## Matching a target shear modulus within crystals of three elements

Among 14 crystals of three elements, we look for a shear modulus of 34.1 GPa within 5.0 GPa, running PET-MAD-S 1.6 calculations in UPET for one candidate at a time.

Earlier calculations provide the volume per atom of each candidate, listed below.

| candidate | structure | volume per atom (Å³) |
|---|---|---|
| CaCd2Sb2 | P-3m1 | 28.92 |
| Cu3AsS4 | I-42m | 18.17 |
| Cd2SnTe3 | I4/mmm | 29.49 |
| AlW2N | P6_3/mmc | 12.57 |
| Hf2SnN4 | Imma | 13.12 |
| Na2Zr3Cl8 | R3m | 23.90 |
| Ge2SnN4 | R3m | 11.02 |
| TiNbB2 | P4/mmm | 12.02 |
| Si4SnC5 | R3m | 11.48 |
| InIrBi | half-Heusler | 23.12 |
| Nb8AsP7 | C2 | 16.19 |
| Cs4RbF5 | C2/m | 26.19 |
| Si2Sn3C3 | P3m1 | 16.65 |
| KNaI2 | R-3m | 38.32 |

For crystals of three elements, earlier results show that the shear modulus mostly falls as the volume per atom rises, with a larger volume per atom giving a lower shear modulus. This steers the search.

We start with Nb8AsP7, which gives 98.4 GPa. To bring the value down, we take Cs4RbF5, a crystal with a larger volume per atom of 26.19 Å³. The result is 11.6 GPa. By linear estimate from the last two results, the target lies near a volume per atom of 23.60 Å³. The closest remaining candidate, Na2Zr3Cl8 at 23.90 Å³, gives 13.9 GPa. The last value lies below the target, so the next candidate needs a smaller volume per atom. We choose InIrBi (23.12 Å³), which gives 32.8 GPa. This crystal is the one the search looks for, so it ends here.